# What biaxial strain in the (001) plane gives Ga2In2Sb3P (Amm2) the mean nearest-neighbour distance we want?

The question here is which biaxial strain in the (001) plane brings the mean nearest-neighbour distance of Ga2In2Sb3P (Amm2) to 2.5929 Å, within 0.0010 Å. We answer it with PBEsol calculations in VASP. The choice is limited to the settings that can actually be calculated, namely 0, +0.8, +1.6 and +2.4 %.

We start at +0.8 % and get 2.5899 Å.

Physics gives a clear hint here, since stretching a crystal usually moves its atoms apart. As the value so far is too low, the next step is +1.6 %, which yields 2.5969 Å.

Neither +0.8 % nor +1.6 % works. These neighbouring settings give results on either side of the target of 2.5929 Å, but both fall outside the tolerance. The best we can do is +0.8 %, which gives 2.5899 Å, while a straight line between the two results crosses the target at about +1.14 %.